We have 15 crystals that contain nitrogen. We want one with a minimum direct gap of 4.4 eV, give or take 0.2 eV. Each candidate is calculated in turn, using PBE in GPAW. Before these calculations, each structure was relaxed with PBEsol. We already know the mean atomic mass for every candidate. Here it is:

```
candidate    structure  mean atomic mass (u)
Y3AlN4            Cmmm                    44
LuY3Si6N8O6         Cm                    34
MgTiIn2N4        P-6m2                    45
Zn2SiGeN4         P2_1                    36
ZrSiGeN4            Cm                    35
ScAlIn2N4         Cmmm                    45
HfGe2N4             Pm                    54
YAl3N4            Pmmm                    28
ScGaN2          Pmc2_1                    36
MgZnSi2N4         P2_1                    25
Si3N4            I-43d                    20
Sc4AlInN6         C2/m                    34
AlNO4             P2_1                    17
SiGeN2O             Cc                    29
Ge2N2O            Imm2                    38
```

Among crystals that contain nitrogen, a higher mean atomic mass mostly goes with a smaller minimum direct gap. This guides our choice. We begin with MgZnSi2N4. Its calculated minimum direct gap is 4.1 eV. With the result below the target, the search moved to Si3N4, whose mean atomic mass is lower at 20 u, and obtained 4.3 eV. We have found the crystal we were looking for. The search is over.